Screening of point defects in crystals that contain oxygen for change in volume per atom

Among 14 point defects in crystals that contain oxygen, a crystal with a change in volume per atom of 7.8 % within 0.4 % is sought. The change in volume per atom is obtained for one candidate after another from HSE06 calculations in the unnamed plane-wave code. Values of the distance to the site's neighbours from earlier calculations are available for all candidates and are tabulated below.

| candidate | crystal structure | defect | mean distance to neighbours (Å) |
|---|---|---|---|
| LiNbO3 | R-3 | Ru-doped, cell of 40 atoms | 1.95 |
| Ba2IrO4 | I4/mmm | Se-doped, cell of 35 atoms | 2.43 |
| In2O3 | R-3c | 25% Cu | 2.02 |
| ZnGaNO | Pca2_1 | P-doped, cell of 32 atoms | 2.24 |
| KZn2BBr2O3 | R32 | As-doped, cell of 36 atoms | 2.03 |
| SrO2 | Cmcm | 12.5% Ba | 2.64 |
| SiSn6O8 | F-43m | Ga-doped, cell of 30 atoms | 1.87 |
| RuO2 | rutile | 25% Cd | 2.22 |
| Ba3Nb2O8 | R-3m | 12.5% S | 2.33 |
| ZnSnO3 | R-3 | Ge-doped, cell of 40 atoms | 2.28 |
| WO3 | P4/ncc | Te-doped, cell of 32 atoms | 1.88 |
| BaNiO2 | Cmcm | 25% Al | 1.84 |
| SiO2 | P3_221 | Nb-doped, cell of 27 atoms | 1.90 |
| Mg2GeO4 | spinel | Se-doped, cell of 56 atoms | 2.18 |

Within point defects in crystals that contain oxygen, earlier results show a larger change in volume per atom for most of those with a larger distance to the site's neighbours. This serves as a guide in choosing among the candidates.

1. A first calculation, for BaNiO2 with 25% Al, gives 0.6 %.
2. The result lies below the target, so RuO2 with 25% Cd is taken next because of its larger distance to the site's neighbours of 2.22 Å. It gives 7.7 %.

The crystal sought has thus been found after two runs.